The band gap of GaSe (single layer) should come to 1.64 eV, within 0.02 eV. Calculations in VASP with PBE show at which share of Se replaced by Te this happens. Runs are possible only at 0, 33.3, 50, 83.3 and 100 %.

A run at 50 % opens the search with 1.61 eV.
The result falls short of the target. With one run the direction is unknown, so the next run uses 0 %, which gives 1.81 eV.
The target lies between the results at 0 % and 50 %, so the next run uses 33.3 %, between the two. It gives 1.69 eV.
No setting reaches 1.64 eV within the tolerance. 33.3 % and 50 % are neighbours, and their results bracket the target, but neither lies within the tolerance. The closest is 50 %, with 1.61 eV. A straight line between the two results reaches 1.64 eV at about 44 %.